Finding the strain along [100] under uniaxial stress that gives Ga2Tl2Te3Se (Fmm2) a wanted mean nearest-neighbour distance

For Ga2Tl2Te3Se (Fmm2), we look for the strain along [100] under uniaxial stress that brings the mean nearest-neighbour distance to 2.755 Å, within 0.002 Å. Each setting is calculated with PBEsol, using VASP 6.6.1. The calculations are limited to -1.5, -0.75, 0, +0.75 and +1.5 %, and no other settings are possible.

The first run, at 0 %, gives 2.746 Å. Current value: too low. Because stretching a crystal usually moves its atoms apart, the search moves toward +0.75 %. Result: 2.754 Å. Since this lies within the tolerance, the setting is accepted and the search ends.